## Screening crystals that contain germanium for a target band gap

Suppose a band gap of 2.93 eV is required, within 0.10 eV. Which of 12 crystals that contain germanium provides it? We calculate candidates one at a time, using CP2K with PBE. All geometries come from an earlier relaxation with PBEsol.

We start from the mean atomic mass, which is known for all candidates:

```
candidate      structure  mean atomic mass (u)
Si3Ge3PbC           Pmm2                 65.17
SiGe                R-3m                 50.36
SiGeSn2O8             C2                 38.84
Ta2NbGe6            C222                 98.95
Ge2TeSe              R3m                 87.96
Zr2NiPtGe2         P-4m2                 96.91
Si13Ge                Cm                 31.27
TaSi2GeO8           Pmm2                 36.48
HfTi3Si3Ge            Pm                 59.87
MgGeN2              R-3m                 31.24
HfSi2Ge4SnO16       C2/m                 37.49
SiGe2SnO8             P1                 35.00
```

Since earlier results for crystals that contain germanium show that a higher mean atomic mass mostly comes with a smaller band gap, the mean atomic mass serves as a guide.

Starting with Zr2NiPtGe2, the calculation gives a band gap of 0.55 eV. Too low, then. Next is SiGeSn2O8, whose mean atomic mass of 38.84 u is lower, and it yields 2.79 eV. The last two results, joined by a straight line, point to a mean atomic mass of about 35.21 u. Nearest among those left is SiGe2SnO8 (35.00 u), which yields 3.00 eV. So SiGe2SnO8 is the answer, with 3.00 eV, found after three runs.